It is to be determined at which share of Se replaced by As the lattice parameter a of Bi2TeSe2 (R-3m) is 4.211 Å, with a tolerance of 0.003 Å. PET-OMat-S+D3(BJ) calculations in UPET are used for this. The runs are limited to 0, 7.14, 12.5 and 25 %, and no other settings can be calculated.

A first run was made at 0 %, giving 4.230 Å. The first run was made at an end of the available range, and the value obtained was too high. Only settings on one side therefore remain, and 7.14 % is used next. A value of 4.226 Å is obtained. The direction of the last step was correct, but it did not go far enough. At 12.5 %, further on, 4.220 Å was obtained. Drawing a straight line through the last two results gives about 20.5 % for the target. At 25 %, the nearest setting available, 4.204 Å was found. The search is concluded without a suitable setting being found. The target, 4.211 Å, falls between the results for 12.5 % and 25 %, but both lie outside the tolerance. The best result is 4.204 Å, obtained with 25 %, and the target would be reached at about 19.5 % by linear interpolation.